Our goal here: a mean nearest-neighbour distance of 2.6237 Å for CdSe (wurtzite), within 0.0005 Å, by choosing the right biaxial strain in the (10-10) plane. All runs are done with Stillinger-Weber in LAMMPS 22 Jul 2025. Runs can only be done at the following settings: -1, 0, +1 and +2 %.

Starting at 0 %, we obtain 2.6197 Å. A value that is too low has to be corrected, and because stretching a crystal usually moves its atoms apart, the correction means going to +2 %. That run gives 2.6249 Å. Since the target falls between the runs at 0 % and +2 %, the next run is at +1 %, between the two. The result is 2.6222 Å. The target of 2.6237 Å lies between the results for the neighbouring settings +1 % and +2 %, but neither result is within the tolerance. The closer of the two is +2 %, with 2.6249 Å. A straight line between the two results reaches 2.6237 Å at about +1.6 %.

Below is the full list of runs, kept in the order in which they were made.

```
strain (%)  mean nearest-neighbour distance (Å)
0                                        2.6197
2                                        2.6249
1                                        2.6222
```